Searching among crystals that contain arsenic for a target effective hole mass

For a set of 12 crystals that contain arsenic, the task is to find one with an effective hole mass of 0.19 mₑ, within 0.01 mₑ. Candidates are calculated one by one with PBEsol in the unnamed plane-wave code. Earlier calculations provide the band gap of each candidate, as listed below.

| candidate | band gap (eV) |
|---|---|
| AlGa2Sb2As (Imm2) | 0.5 |
| YInAsN (P3m1) | 0.8 |
| AlGaInAs2P (Cc) | 0.9 |
| Al10GaInAs12 (Amm2) | 1.3 |
| AlGa4As3P2 (I-4m2) | 1.2 |
| Al5Sb2As3 (Imm2) | 0.7 |
| Mg2AsN3 (Cmc2_1) | 2.6 |
| Al3Ga2InAs2P4 (P1) | 1.3 |
| MgCdSi2As4 (I-4) | 1.1 |
| Al5InAs6 (C222) | 1.4 |
| MgGeAsP (I2_12_12_1) | 1.2 |
| CdSiAs2 (I-42d) | 0.6 |

The choice was guided by earlier results for crystals that contain arsenic, among which those with a larger band gap mostly also have a larger effective hole mass.

1. The first calculation, for MgGeAsP, gives 0.21 mₑ.
2. Too high, so a crystal with a smaller band gap is tried: MgCdSi2As4, at 1.1 eV, which gives 0.19 mₑ.

This is within the tolerance, and the search ended after two runs with this crystal.